You want to know what share of Ga replaced by Al brings the lattice parameter c of Ga8As7P (Cm) to 14.1023 Å, give or take 0.0080 Å. I find out with revPBE in GPAW. I can run the calculations at 0, 25, 62.5, 75 and 100 % and at no other settings.

My first run is at 62.5 %. It gives 14.0865 Å. The value is too low. With only one run I cannot tell the direction, so I try 25 % next and get 14.1250 Å. Although 14.1023 Å falls between the results for the neighbouring settings 25 % and 62.5 %, neither of them comes within the tolerance, so the search ends without a match. Of the two, 62.5 % comes closest with 14.0865 Å, and interpolating linearly between them puts the target near 47 %.